The question is at which biaxial strain in the (100) plane the volume per atom of V2O5 (Pmmn) equals 13.061 Å³, to within 0.040 Å³. It is answered by r2SCAN calculations carried out in VASP. Runs are available only at the following settings: -1.5, 0, +1.5 and +3 %.

First run: setting −1.5 %, result 12.294 Å³. The current result is too low. It is known that stretching a crystal usually gives it more volume. Accordingly, 0 % is chosen next. Result: 12.549 Å³. The last two results, joined by a straight line, put the target near +3.0 %. The run is made at +3 %, the closest available setting, and gives 13.063 Å³. The tolerance is met. No further runs are made.